### Pressure needed to reach a target lattice parameter c for Ge2TeSe (R-3m)

For Ge2TeSe (R-3m), runs with PET-OMAD-S in UPET 0.3.1 search for the pressure that brings the lattice parameter c to 19.91 Å, within 0.01 Å. Runs are possible only at 0, 0.5, 1 and 1.5 GPa.

First run: 0 GPa, giving 19.96 Å. So far the result is too high. Because pressure usually shortens the lattice parameters, the search turns to 0.5 GPa. The run there gives 19.90 Å. The target of 19.91 Å is met within the tolerance, and the search is complete after two runs. For exactly 19.91 Å, interpolation gives about 0.417 GPa.